I wanted to find which of 12 crystals of space group P-3m1 has a volume per atom of 17.89 Å³, within 0.70 Å³, calculating the volume per atom for one candidate at a time with PBE in VASP. I list the candidates with their mean atomic mass, which was available before the search.

```
candidate  mean atomic mass (u)
Ta2Bi2O                     159
MgSbP                        59
Hf2Si3                       88
Ho4S                        138
ZrPt2Cl3                     98
Ga3P2                        54
K3ErC2                       51
Mg3O2                        21
CrAl5N6                      23
Nb2MoTe6                    116
Mg4CdS3                      38
GaO3                         29
```

Among crystals of space group P-3m1, earlier results indicate that a higher mean atomic mass usually comes with a larger volume per atom. This tells me which candidate to try.

I started with CrAl5N6 and obtained 8.43 Å³. The result is below the target. Next came ZrPt2Cl3, with a higher mean atomic mass of 98 u, which gave 19.40 Å³. A straight line through the last two results puts the target at a mean atomic mass of about 88 u. Of the remaining candidates, Hf2Si3 comes nearest (88 u), and it gave 18.34 Å³. That matches the target of 17.89 Å³ within the tolerance, so this is the crystal I was after.